**Crystals of two elements: selection by density**

Goal: a density of 7.303 g/cm³, within 0.300 g/cm³, among 11 crystals of two elements. Method MEAM, program LAMMPS, one crystal per run.

Table of candidates with mean atomic mass, known in advance:

| candidate | structure | mean atomic mass (u) |
|---|---|---|
| Si7C | R3 | 26.1 |
| CrNi3 | Fm-3m | 57.0 |
| MnCo7 | Cmm2 | 58.4 |
| FeCo | Cmmm | 57.4 |
| MnCo3 | R-3m | 57.9 |
| CuPd3 | Cu3Au type | 95.7 |
| NiPd | CsCl type | 82.6 |
| TiPt8 | I4/mmm | 178.7 |
| FeNi | Cmmm | 57.3 |
| AlCo | CsCl type | 43.0 |
| Al2Ni | C2/c | 37.6 |

For crystals of two elements, earlier results give a trend: where the mean atomic mass is higher, the density is mostly higher. The choice of candidates follows this. The first candidate, Si7C, gives 2.775 g/cm³. To bring the result up, MnCo7 is calculated next, with a higher mean atomic mass of 58.4 u. It gives 8.740 g/cm³. Estimate by straight line: mean atomic mass ≈ 50.6 u. Next CrNi3 (57.0 u): 8.528 g/cm³. Too high, so the search moves to a lower mean atomic mass. AlCo, with 43.0 u, gives 6.105 g/cm³. End of search, no crystal found. Bounds on mean atomic mass implied by the results and the guiding rule: 43.0 u to 57.0 u. No untried candidate lies inside these bounds. Closest: AlCo (6.105 g/cm³).